The search determines the strain along [100] under uniaxial stress at which the volume per atom of Ge2SiN4 (I-42d) reaches 10.87 Å³ to within 0.01 Å³, using MACE-MPA-0+D3(BJ) calculations in MACE 0.3.16. The runs are restricted to -3, -1.5, 0, +1.5 and +3 %.

The first run, at -3 %, gives 10.76 Å³.

The value so far is too low. Since stretching a crystal usually gives it more volume, the next run uses 0 %, which gives 10.87 Å³. The result matches the target of 10.87 Å³ within the tolerance, so the search ends after two runs.